For BaSrTa2O6 (Amm2) we ask which pressure gives a density of 8.669 g/cm³ within 0.040 g/cm³. The answer comes from a series of PET-OMat-S calculations carried out in UPET. We can only run the calculation at the following settings: 0, 4, 8 and 16 GPa.

Our first calculation is at 0 GPa. It gives 8.263 g/cm³. So far the result is too low. We know that pressure raises the density, and this tells us which side to move to. The next setting is 4 GPa, and it gives 8.489 g/cm³. A linear estimate from the last two runs puts the target near 7.2 GPa. We run at 8 GPa, the closest available setting, and get 8.692 g/cm³. This is close enough to 8.669 g/cm³, so the search is complete after three runs.

Here are the runs from this section once more, in the order in which they were done.

```
pressure (GPa)  density (g/cm³)
0                         8.263
4                         8.489
8                         8.692
```